### Pressure as a handle on the volume per atom of Na6CdSn2 (C2/m)

The goal is a volume per atom of 27.0 Å³, within 0.3 Å³, for Na6CdSn2 (C2/m). The setting to adjust is the pressure, and each run uses PET-OMat-S in UPET. The settings that can be run are 0, 2, 4 and 6 GPa, and nothing in between.

We start at 0 GPa and obtain 30.2 Å³.

So far the result is too high, and it is known that pressure lowers the volume per atom. The search therefore continues with 4 GPa and obtains 24.9 Å³.

The last two runs, joined by a straight line, point to about 2.4 GPa. At 2 GPa, the nearest setting available, the result is 26.9 Å³.

This result lies within the tolerance, and the search ends here.